## Selection by maximum zone-centre phonon frequency without LO shift among crystals of the CsCl type

This entry records a search among 13 crystals of the CsCl type for one with a maximum zone-centre phonon frequency without LO shift of 104.8 cm⁻¹, to within 9.0 cm⁻¹. Candidates are calculated one after another using PBEsol in VASP 6.6.1.

The volume per atom of each candidate is known from earlier calculations and is listed below.

| candidate | volume per atom (Å³) |
|---|---|
| BeCo | 8.4 |
| ScZn | 18.0 |
| CoNi | 10.5 |
| NiCu | 10.8 |
| LuPd | 19.5 |
| ScIr | 16.3 |
| BeAu | 12.5 |
| ZnCo | 11.4 |
| InCu | 16.8 |
| WMo | 15.5 |
| CoOs | 12.2 |
| NiMo | 12.9 |
| TlI | 35.4 |

For crystals of the CsCl type, previous results indicate that the maximum zone-centre phonon frequency without LO shift is mostly lower when the volume per atom is larger. This is used to order the candidates.

The first calculation, for CoOs, yielded 211.6 cm⁻¹.

Too high. Following the rule of thumb, LuPd was chosen next for its larger volume per atom of 19.5 Å³, and it gave 115.8 cm⁻¹.

The result exceeds the target. The next candidate is therefore TlI, whose volume per atom is larger at 35.4 Å³. Its result was 32.6 cm⁻¹.

After three runs, no crystal meeting the condition has been found. The results and the search rule together place the volume per atom of the wanted crystal between 19.5 Å³ and 35.4 Å³, a range that no remaining candidate occupies. Nearest to the target of 104.8 cm⁻¹ was LuPd, with 115.8 cm⁻¹.